### Which of the crystals of space group Pm that contain tellurium has the wanted shear modulus

The shear modulus is to be 17.71 GPa, within 1.00 GPa, for one of 12 crystals of space group Pm that contain tellurium. Candidates are calculated singly with PET-OMAD-S+D3(BJ), using UPET. The candidates and their formation energies, as found in earlier calculations, are given in the table.

| candidate | formation energy (eV/atom) |
|---|---|
| BiSb3Te4Se2 | -0.21 |
| Mo4TeSe4S3 | -0.78 |
| ZnCd3Te2Se2 | -0.38 |
| MoTeSe | -0.46 |
| Cd2Hg2Te3S | -0.20 |
| Mo4Te2Se5S | -0.62 |
| Bi4Sb4Te6Se5S | -0.27 |
| W2Mo2Te5SeS2 | -0.40 |
| WMoTeSe2S | -0.59 |
| Mo4Te5S3 | -0.53 |
| Bi4Sb4Te6Se3S3 | -0.29 |
| Mo4Te3Se2S3 | -0.67 |

Earlier results for crystals of space group Pm that contain tellurium show that those with a higher formation energy mostly have a lower shear modulus. This guides the choice.

The first candidate is Bi4Sb4Te6Se3S3. Its shear modulus comes out at 22.18 GPa. Too high, so Cd2Hg2Te3S is tried next, with its higher formation energy of -0.20 eV/atom. Result: 11.80 GPa. A linear estimate from the last two results gives a formation energy of roughly -0.25 eV/atom. The closest remaining candidate is Bi4Sb4Te6Se5S, at -0.27 eV/atom, which gives 21.68 GPa. A straight line through the last two results puts the target at a formation energy of about -0.24 eV/atom. Of those left, BiSb3Te4Se2 is nearest (-0.21 eV/atom) and gives 20.61 GPa. Result: no crystal found. On the evidence so far and the rule behind the search, the formation energy of the crystal sought is expected to lie between -0.21 eV/atom and -0.20 eV/atom. The remaining candidates all fall outside this range. For reference, the closest value was 20.61 GPa, obtained for BiSb3Te4Se2.